**Searching among crystals of space group P6_3/mcm for a given lattice parameter c**

To find a lattice parameter c of 7.511 Å, within 0.070 Å, among 9 crystals of space group P6_3/mcm, we calculate the lattice parameter c of single candidates in turn, with PBE+D3(BJ) in GPAW. Each candidate's mean atomic mass is already available. The table below collects these values.

```
candidate  mean atomic mass (u)
ZrCl3                        49
RuBr3                        85
Ba3Ge                       121
TiBr3                        72
Ba3Si                       110
Ba3C                        106
HfCl3                        71
MoBr3                        84
Ba3B                        106
```

A useful guide comes from earlier results for crystals of space group P6_3/mcm. Those with a higher mean atomic mass mostly have a larger lattice parameter c, so we pick candidates with this in mind.

Our first candidate, Ba3B, has a lattice parameter c of 7.194 Å.

The result is below the target. We therefore try Ba3Si, with a higher mean atomic mass of 110 u, and obtain 7.534 Å.

This is the crystal we were looking for, and the search ends here after two runs.